# Searching crystals that contain molybdenum for a given elastic constant C11

Which of these 12 crystals that contain molybdenum has an elastic constant C11 of 179 GPa, within 3 GPa? We calculate the elastic constant C11 one candidate at a time with PBE+D3(BJ) in the unnamed code.

Earlier calculations give the formation energy of each candidate. The table below lists them.

| candidate | formation energy (eV/atom) |
|---|---|
| WMoO4 (P-3m1) | -1.89 |
| NbMoSe2S2 (P3m1) | -0.92 |
| Mo4Te3Se3S2 (P3m1) | -0.57 |
| Mo2TeSeS2 (R3m) | -0.71 |
| Mo2Te3Se (P3m1) | -0.35 |
| MoTeSe (R3m) | -0.45 |
| MoPI (P6_3mc) | -0.15 |
| PtMoTe2Se2 (P3m1) | -0.18 |
| TaMoS4 (P-6m2) | -1.08 |
| MoTeS (R3m) | -0.59 |
| WMoSeS3 (P3m1) | -0.88 |
| V2Mo2O11 (R-3m) | -2.00 |

For crystals that contain molybdenum, earlier results point to a pattern: when the formation energy is higher, the elastic constant C11 is mostly lower. We choose candidates with that in mind.

First up is Mo2Te3Se, which gives 146 GPa.

Too low, which points to a lower formation energy. Mo4Te3Se3S2, at -0.57 eV/atom, gives 175 GPa.

Fit a straight line to the last two results and the target falls at a formation energy of roughly -0.60 eV/atom. We take MoTeS, with -0.59 eV/atom, and get 180 GPa.

This is the crystal we were after, found after three runs.